The question was at which biaxial strain in the (0001) plane the minimum direct gap of Al2BP3 (P3m1) comes to 1.28 eV, within 0.01 eV. We answered it with PBEsol calculations in Quantum ESPRESSO 7.5. The accessible settings are restricted to -2.4, -1.6, -0.8 and 0 %.

At -2.4 %, the first calculation gave 1.40 eV.

The search began at an extreme setting. That run gave a value above the target. All remaining candidates therefore lie on one side. The next run, at -0.8 %, gives 1.28 eV. This meets the tolerance. In total, the search required two runs.